The aim here is to find the biaxial strain in the (0001) plane at which ScNbSe4 (P-6m2) attains a volume per atom of 21.64 Å³, to within 0.06 Å³. The volume per atom is computed with PBE+D3(BJ) in VASP 6.6.1. It should be kept in mind that the calculations were restricted to -2.4, -1.2, 0, +1.2 and +2.4 %.

The search opens with a run at +1.2 %, which gives 22.56 Å³.

The current value is too high, and the physics offers a clear guide here: stretching a crystal usually gives it more volume. Following this, the search turns to -1.2 %, where the value is 21.91 Å³.

A linear estimate from the last two results places the target near -2.2 %. We therefore run at -2.4 %, the closest available setting, and obtain 21.61 Å³.

With the result now inside the tolerance, the search ends. It required three runs in all.

Taken together, the runs described above are shown in the table that follows, in the order they were completed.

```json
[
  {"strain (%)": 1.2, "volume per atom (Å³)": 22.56},
  {"strain (%)": -1.2, "volume per atom (Å³)": 21.91},
  {"strain (%)": -2.4, "volume per atom (Å³)": 21.61}
]
```